At which pressure does the lattice parameter c of In2TeS (R-3m) come to 19.89 Å, within 0.01 Å? I answered this with calculations using PBEsol in VASP. Only 0, 0.5, 1 and 1.5 GPa can be used as settings.

I started at 0 GPa, which gives 20.12 Å. I found the value to be too high. As pressure usually shortens the lattice parameters, the next setting to try was 1 GPa, and it gave 19.97 Å. Drawing a straight line through the two most recent results puts the target at roughly 1.53 GPa. The nearest setting I can use is 1.5 GPa. It gives 19.90 Å. The value is within the tolerance, so the search was complete after three runs.

For reference, all of these runs are collected in the following table in the order I made them.

| pressure (GPa) | c (Å) |
|---|---|
| 0 | 20.12 |
| 1 | 19.97 |
| 1.5 | 19.90 |